The minimum direct gap of InAlSb2 (R3m) as a function of strain along [0001] under uniaxial stress: work so far

At which strain along [0001] under uniaxial stress does InAlSb2 (R3m) reach a minimum direct gap of 0.82 eV, within 0.01 eV? We settle this with r2SCAN calculations done in VASP. Before these calculations, the structures had already been relaxed with PBE. Only the settings -3, -2, -1 and 0 % are available for runs.

A first run at 0 % yields 0.66 eV. The first run already used the setting at the end of the range, and its value came out too low. Only settings on one side remain, so the next run used −1 %, which gave 0.73 eV. From a linear estimate through the last two points, the target lies near −2.3 %. We ran the closest available setting, −2 %, and obtained 0.79 eV. The last step went the right way but not far enough, so the next run is at −3 %, further on. It gives 0.82 eV. This lies close enough to the target value of 0.82 eV, so no further runs are needed.